For Nb2As3P (C2/m), we search for the share of Nb replaced by Ta that gives a formation energy of -0.569 eV/atom within 0.004 eV/atom. The runs use MACE-MPA-0 in MACE 0.3.16. Calculations are available only at 0, 25, 50, 75 and 100 %.

The first run, at 25 %, gives -0.550 eV/atom.

This exceeds the target. A single run gives no direction. At 0 %, the result is -0.568 eV/atom.

The tolerance is met, and the search ends here.